At which pressure does the lattice parameter a of ScAlO3 (R3c) come to 5.005 Å, within 0.002 Å? Calculations with LDA in SIESTA 5.4.2 answer this. You may choose from 0, 2.5, 5 and 7.5 GPa, and no other settings are possible.

At 2.5 GPa, the first run gives 5.017 Å.
So far the result is too high, and it is known that pressure usually shortens the lattice parameters. The search therefore continues with 7.5 GPa and obtains 4.992 Å.
Next, a linear estimate from the last two runs gives about 4.9 GPa, so the run is made at 5 GPa. It gives 5.004 Å.
This result lies within the tolerance, and the search ends here.

To summarise, the next table shows all of these runs in the order they were performed.

| pressure (GPa) | a (Å) |
|---|---|
| 2.5 | 5.017 |
| 7.5 | 4.992 |
| 5 | 5.004 |